Task: find the strain along [110] under uniaxial stress at which the minimum optical phonon frequency of BiClO (P4/nmm) reaches 52.2 cm⁻¹, within 0.8 cm⁻¹. Calculations with PBE+D3(BJ) in Quantum ESPRESSO answer this. Only the following settings are available for runs: 0, +1.5, +3 and +4.5 %.

Starting at 0 % gives 69.0 cm⁻¹. The first run already used a setting at the end of the range, and its value came out too high. That leaves only the settings on one side of it, so the next run uses +3 %. It gives 63.0 cm⁻¹.

Not far enough yet. A run further on, at +4.5 %, gives 52.6 cm⁻¹. The result lies within the tolerance, and no further runs are needed.